Using PBEsol in GPAW 26.7.0, we calculate the lattice parameter a of Ti6Nb2Si7Ge (Pmmm) at several values of the pressure until it reaches 3.5448 Å, within 0.0020 Å. Here the available settings are 0, 2, 4 and 6 GPa, and results exist for no others.

At 0 GPa, the first run gives a value of 3.5783 Å.

The result up to now is too high. It is known that pressure usually shortens the lattice parameters, so the setting should be changed in that sense, and we therefore try 4 GPa, obtaining 3.5540 Å.

A linear estimate based on the last two runs gives about 5.5 GPa. The nearest possible setting, 6 GPa, yields 3.5436 Å.

The result agrees with 3.5448 Å to within the tolerance, and no further runs are needed.